**Screening crystals of space group R3m for a target maximum zone-centre phonon frequency without LO shift**

This workflow searches 10 crystals of space group R3m for a maximum zone-centre phonon frequency without LO shift of 438.9 cm⁻¹, accepting results within 20.0 cm⁻¹. Each candidate is calculated in turn with PBEsol in the unnamed plane-wave code.

Values of bulk modulus from earlier calculations are available for all candidates:

| candidate | bulk modulus (GPa) |
|---|---|
| Al4CdAs4Te | 64 |
| ZnCd4Te3Se2 | 46 |
| ZrVC | 167 |
| ZnSe | 65 |
| Tl3BiSe3 | 23 |
| Al2GaIn2P5 | 77 |
| Al7As6P | 74 |
| NbRuCN | 270 |
| AlGa2In2As5 | 63 |
| SrZnGaPt | 67 |

The choice of candidate is guided by earlier results for crystals of space group R3m: in these, the bulk modulus and maximum zone-centre phonon frequency without LO shift mostly rise together, so a higher bulk modulus points to a higher maximum zone-centre phonon frequency without LO shift.

We begin with NbRuCN, which gives 752.9 cm⁻¹. Since the value is too high, ZrVC is tried next because of its lower bulk modulus of 167 GPa. Its result is 620.3 cm⁻¹. From the last two results, a linear estimate places the target at about 26 GPa in bulk modulus. Among those left, Tl3BiSe3 is nearest, with 23 GPa, and returns 164.0 cm⁻¹. As the value falls short of the target, a crystal with a higher bulk modulus is chosen next. This is Al2GaIn2P5, at 77 GPa, and the result is 445.7 cm⁻¹. That matches the target within the tolerance, and the search stops.